### Search among crystals of space group R-3m that contain selenium by effective electron mass

Sought is the one among 9 crystals of space group R-3m that contain selenium whose effective electron mass equals 0.079 mₑ within 0.004 mₑ. Each candidate is calculated in turn with r2SCAN+D3(BJ) using VASP 6.6.1.

The table below lists the band gap of each candidate, taken from earlier calculations.

| candidate | band gap (eV) |
|---|---|
| InBi3Se6 | 0.8 |
| La2SeCl2F2 | 3.1 |
| Sb2TeSe2 | 0.5 |
| Bi2TeSe2 | 1.0 |
| LiSbSe2 | 0.8 |
| As2Te2Se | 0.6 |
| Bi2Te2Se | 0.5 |
| P2Te2Se | 0.3 |
| Bi2Se3 | 0.6 |

For crystals of space group R-3m that contain selenium, earlier results point to a trend: a larger band gap mostly comes with a larger effective electron mass. The choice of candidates follows it. A first calculation, for As2Te2Se, yields an effective electron mass of 0.100 mₑ. With the value above the target, Sb2TeSe2 is tried next for its smaller band gap of 0.5 eV. The result is 0.110 mₑ. With Sb2TeSe2, the result moved away from the target, so factors other than the band gap play a part. The search goes on. The next candidate, P2Te2Se, has a smaller band gap (0.3 eV), as the last result was too high. It gives 0.080 mₑ. That is close enough to 0.079 mₑ, so the search stops after three runs.